Which of 10 crystals that contain oxygen has a volume per atom of 12.34 Å³, within 0.20 Å³? We calculate the volume per atom one candidate at a time with PBEsol in VASP 6.6.1.

Known values of mean atomic mass for all candidates are given below.

```
candidate           mean atomic mass (u)
HfSnO4 (I4_1md)                     60.2
ErTaO4 (I-4m2)                      68.7
MgTiO3 (C2/m)                       24.0
TeO2 (rutile)                       53.2
CaTi2PbO6 (P4mm)                    43.9
HfAl2MoO8 (Cm)                      38.0
ZrHfGe2O8 (P-1)                     45.2
ZrHfSnPb3O9 (P3m1)                  76.9
CaZnO2 (P4/mmm)                     34.4
SnSiO4 (Pmmm)                       35.1
```

Earlier results show that crystals that contain oxygen with a higher mean atomic mass mostly have a larger volume per atom. The selection follows this trend.

The first candidate, SnSiO4, gives 10.15 Å³. The result falls short of the target. Next is HfSnO4, with a higher mean atomic mass of 60.2 u, which yields 12.32 Å³. The search stops here: this is the crystal sought.